We have 11 crystals that contain hafnium and want one whose c-axis Drude plasma energy is 3.662 eV, plus or minus 0.100 eV. One candidate at a time, we calculate it with PBEsol in GPAW 26.7.0. Earlier calculations give us the Fermi velocity for each candidate. They are collected here:

<table>
<tr><th>candidate</th><th>structure</th><th>mean Fermi velocity (×10⁵ m/s)</th></tr>
<tr><td>Hf2C</td><td>R-3m</td><td>3.880</td></tr>
<tr><td>HfTiGe2</td><td>P4/mmm</td><td>3.508</td></tr>
<tr><td>HfWN</td><td>P3m1</td><td>6.436</td></tr>
<tr><td>HfTaN2</td><td>P-3m1</td><td>4.929</td></tr>
<tr><td>ZrHfAsC</td><td>P4/mmm</td><td>7.327</td></tr>
<tr><td>HfMoN</td><td>P3m1</td><td>5.748</td></tr>
<tr><td>Hf2CO</td><td>R-3m</td><td>7.247</td></tr>
<tr><td>HfTiSi2</td><td>P4/mmm</td><td>3.252</td></tr>
<tr><td>HfTiCN</td><td>P3m1</td><td>4.073</td></tr>
<tr><td>Hf2CN</td><td>R3m</td><td>5.275</td></tr>
<tr><td>ZrHfSiC</td><td>P4/mmm</td><td>4.217</td></tr>
</table>

The choice is guided by earlier results for crystals that contain hafnium, in which a higher Fermi velocity mostly came with a higher c-axis Drude plasma energy.

The first candidate is HfTiCN, which gives 5.550 eV. The result is above the target, so we pick a crystal with a lower Fermi velocity, namely HfTiSi2 at 3.252 ×10⁵ m/s, and get 2.364 eV. If we draw a straight line through the last two points, the target sits at a Fermi velocity near 3.586 ×10⁵ m/s. The closest remaining candidate is HfTiGe2, at 3.508 ×10⁵ m/s, which gives 2.463 eV. The value is below the target, so we move to Hf2C, with its higher Fermi velocity of 3.880 ×10⁵ m/s. It gives 3.727 eV. This is close enough to the target of 3.662 eV, so the search can stop with this crystal.